The goal is a shear modulus of 57.2 GPa, within 1.0 GPa. There are 13 crystals that contain cobalt to choose from, and each is calculated with EAM in LAMMPS only when needed.

From earlier calculations, the mean nearest-neighbour distance is already known for each candidate:

```
candidate,structure,mean nearest-neighbour distance (Å)
CoNi2Pd,P3m1,2.5163
CoAu3,Cu3Au type,2.7983
Fe8CoNi3,P-3m1,2.5273
CoNi2Cu,P4mm,2.4889
CoCu,C2,2.5110
CoCu,WC type,2.5201
Co4NiCu,Cm,2.4963
CoCuPt2,R3m,2.5711
Fe2CoPt,Cmmm,2.5585
Co3Pt3Mo2,P-4m2,2.6634
CoCu2,C2/m,2.5202
Fe2CoNi4Pd,Pmma,2.5033
Ta6Co7,R-3m,2.5551
```

To pick the next candidate, we use a trend seen in earlier results for crystals that contain cobalt: a larger mean nearest-neighbour distance mostly comes with a lower shear modulus.

The search begins with CoCu (WC type), whose shear modulus is 61.0 GPa.

With the value above the target, Ta6Co7 is chosen for its larger mean nearest-neighbour distance of 2.5551 Å. It yields 50.7 GPa.

Taking a straight line through the last two points, the target falls at a mean nearest-neighbour distance of about 2.5330 Å. Nearest among the rest is Fe8CoNi3 at 2.5273 Å, giving 39.6 GPa.

Against the rule of thumb, Fe8CoNi3 takes the result further from the target. Clearly mean nearest-neighbour distance is not the only factor, and the search continues. Since the result is too low, we pick a crystal with a smaller mean nearest-neighbour distance, namely CoCu2 (2.5202 Å), and get 57.9 GPa.

The search among the candidates therefore ends with this crystal, whose result lies within the tolerance.